Calculations with PBE in GPAW are carried out at several settings of pressure in order to determine where the change in volume per atom of AlIn3As3P (Pm) reaches -2.318 %, within 0.300 %. The set of admissible settings is restricted to 1.5, 3, 4.5 and 6 GPa.

The first run, at 6 GPa, gives -8.316 %. With the first run placed at the limit of the range and its value below the target, the choice of direction is fixed. The workflow proceeds to 4.5 GPa, for which the result is -6.573 %. A straight line through the last two runs reaches the target at about 0.8 GPa. The nearest available setting is 1.5 GPa, which gives -2.472 %. This result is within the tolerance, and the search ends after three runs.